To find which of 10 crystals that contain arsenic reaches a band gap of 1.06 eV within 0.05 eV, the candidates are calculated one after another with GPAW at the LDA level. The crystal structures used here had previously been relaxed with PBEsol. The following table records the mean atomic mass, already known for every candidate.

| candidate | structure | mean atomic mass (u) |
|---|---|---|
| Ga2InBiAs2 | P3m1 | 102.2 |
| In3AsPN | P3m1 | 77.4 |
| MgSiAs2 | I-42d | 50.6 |
| In4As3P | P-43m | 89.4 |
| AlGa4As4P | Cm | 63.7 |
| Al5As2P3 | Imm2 | 37.8 |
| AlIn5As2P4 | Cm | 72.9 |
| Al2InAsP2 | Imm2 | 50.9 |
| Al2GaAs2P | Imm2 | 50.8 |
| Al2SbAs | P3m1 | 62.7 |

Since earlier results for crystals that contain arsenic show that those with a higher mean atomic mass mostly have a smaller band gap, the mean atomic mass of each candidate offered a guide to where its band gap would lie.

Al2SbAs is taken as the first candidate and yields 0.22 eV. Since the target is undershot, the next candidate is Al5As2P3, whose mean atomic mass is lower at 37.8 u, and it returns 1.25 eV. Too high a result leads next to MgSiAs2, whose mean atomic mass of 50.6 u is higher, and the calculation gives 1.08 eV. This value matches the target of 1.06 eV within the tolerance, so this crystal is the one sought.